The target is a mean nearest-neighbour distance of 1.528 Å for C (diamond), with a tolerance of 0.003 Å. We vary the biaxial strain in the (001) plane and compute each setting with PBEsol in Quantum ESPRESSO 7.5. Runs are possible only at -3, -1.5, 0, +1.5 and +3 %, and the search therefore stays within this set.

We begin with a run at 0 %. It gives 1.540 Å. So far the value is too high. We know that stretching a crystal usually moves its atoms apart. The next run therefore uses -3 % and returns 1.514 Å.

A linear estimate from the last two runs places the target near -1.4 %. We run at -1.5 %, the closest setting available, and obtain 1.527 Å. This lies within the tolerance, and the search ends after three runs.